## Finding a crystal with a given ionisation energy among films with (010) faces

We have 11 films with (010) faces. We look for one with an ionisation energy of 4.940 eV, within 0.100 eV. Each candidate is calculated separately with HSE06@PBE, using GPAW 26.7.0. Structure relaxation was done earlier, with PBEsol.

Earlier calculations give the band gap of each candidate. They are listed below.

```
candidate	crystal structure	film	band gap (eV)
Ge4Sn2Te3Se3(010)	Cm	18.8 Å	0.6
Sn2PbO3(010)	P2_1/m	5.9 Å	1.6
YNbO4(010)	C2/c	16.4 Å	5.3
SiGe5(010)	Imm2	6.0 Å, H-capped	2.0
Pb6SeS5(010)	C2/m	12.6 Å	1.4
Zn2CdO3(010)	Imm2	20.0 Å	1.7
CaC2(010)	C2/c	6.1 Å	3.2
KIO3(010)	P2_1/m	9.6 Å	4.6
ZrHfO4(010)	P2_1/m	5.2 Å	4.7
RbBSe3(010)	P2_1/c	6.1 Å	2.8
ZnPbS2(010)	Cm	3.7 Å	3.5
```

For films with (010) faces, earlier results link the two properties: a larger band gap mostly comes with a higher ionisation energy. This tells us which candidate to try.

First we calculate YNbO4(010). This gives 8.316 eV. The result lies above the target. So we turn to Pb6SeS5(010), which has a smaller band gap of 1.4 eV. Its value is 4.811 eV. The last two results define a straight line. On it, the target falls at a band gap of about 1.5 eV. Sn2PbO3(010) comes closest, with 1.6 eV, and gives 5.002 eV. So this is the crystal we wanted. The search took three runs.